Problem: which of 8 crystals of four elements has an effective electron mass of 0.275 mₑ, within 0.040 mₑ? The effective electron mass is calculated with LDA in the unnamed plane-wave code, one candidate at a time. From earlier calculations, the band gap of every candidate is known. The values are:

```
candidate,structure,band gap (eV)
Zn2HgSeS2,Cm,0.686
YScV2O8,I-4,2.469
BaBiAsO6,P312,1.819
Zn4TeSe2S,I-42m,1.317
SrSc2TiO6,R32,2.301
ZnCd3Te3Se,R3m,0.556
LuAl2BiO6,P4/mmm,2.466
Be2Cd2HgTe5,R3m,0.496
```

Among crystals of four elements, a larger band gap has mostly gone with a larger effective electron mass in earlier results. The search uses this as a guide. The search begins with Zn2HgSeS2, which gives 0.080 mₑ. The value is below the target. The next candidate, Zn4TeSe2S, has a larger band gap of 1.317 eV and yields 0.104 mₑ. Too low. Next is a crystal with a larger band gap, namely BaBiAsO6 (1.819 eV), which gives 0.469 mₑ. The search ends without a match. From the results so far and the rule that guided the search, the wanted crystal should have a band gap between 1.317 eV and 1.819 eV, but none of the untried candidates falls in that interval. The closest result was that of Zn4TeSe2S, at 0.104 mₑ.